We seek the share of Ge replaced by Si at which the lattice parameter b of Ge5SnN8 (Pm) reaches 3.0788 Å within 0.0080 Å, using calculations with PET-OMat-S+D3(BJ) in UPET 0.3.1. Runs exist for 0, 40, 60, 80 and 100 % and for no other setting.

The first run, at 80 %, gives 3.0162 Å. This falls short of the target, and a single point does not show which way to move. A run at 100 % gives 2.9870 Å. A straight line through the last two runs reaches the target at about 37 %. The nearest available setting, 40 %, gives 3.0824 Å. This is within tolerance of the target, and the search ends.